### Which of the crystals of three elements has the wanted formation energy?

Which of 14 crystals of three elements has a formation energy of −0.46 eV/atom, within 0.08 eV/atom? We calculate the formation energy with PBEsol in Quantum ESPRESSO, one candidate at a time. The mean nearest-neighbour distance of each candidate is known from earlier calculations and is listed below.

\begin{tabular}{lrr}
\hline
candidate & structure & mean nearest-neighbour distance (Å) \\
\hline
RhPbBi & Ima2 & 2.9053 \\
LaGaSb2 & C222\_1 & 2.9077 \\
WMoO4 & Cmmm & 1.9626 \\
AlNi2Ru & Heusler & 2.4983 \\
KLiS2 & P3m1 & 2.5481 \\
Cu2AsF & P-4m2 & 2.1903 \\
Al2GaBi3 & P3m1 & 2.7456 \\
Y2ZnS4 & spinel & 2.4665 \\
NbCuO3 & R3c & 1.9493 \\
Hf4TiN5 & R-3m & 2.2147 \\
CoNi2Pd3 & Amm2 & 2.5423 \\
Al2GaPt2 & P3m1 & 2.5170 \\
ZrPdSi2 & Pmc2\_1 & 2.5588 \\
MgHg2Te3 & I-4m2 & 2.8051 \\
\hline
\end{tabular}

In earlier results for crystals of three elements, the mean nearest-neighbour distance and the formation energy mostly rise together, so a larger mean nearest-neighbour distance points to a higher formation energy. This guides the choice.

A first calculation for Al2GaBi3 gives 0.09 eV/atom. The value lies above the target. We therefore choose a crystal with a smaller mean nearest-neighbour distance, namely Al2GaPt2 (2.5170 Å), which gives −0.86 eV/atom. The linear estimate from the last two results is a mean nearest-neighbour distance of about 2.6133 Å. The closest remaining candidate is ZrPdSi2, with 2.5588 Å, and it yields −0.58 eV/atom. The search ends without finding the crystal. As the rule guiding the search and the results so far suggest, its mean nearest-neighbour distance should be between 2.5588 Å and 2.7456 Å. No candidate that has not yet been tried lies in this interval. Of the crystals computed, ZrPdSi2 gave the closest value, −0.58 eV/atom.